Adjusting biaxial strain in its plane to reach a chosen mean nearest-neighbour distance in TiSnS4 (single layer)

This search varies the biaxial strain in its plane for TiSnS4 (single layer). The target mean nearest-neighbour distance is 2.4928 Å, within 0.0010 Å. Each run is a calculation with PBE in Quantum ESPRESSO. The available settings are 0, +1, +2 and +3 %. No other setting can be run.

Start at 0 %. The run gives 2.4854 Å. Result so far: too low. From physics, stretching a crystal usually moves its atoms apart. The search therefore continues with +1 %, which gives 2.4931 Å. This is close enough. The search stops.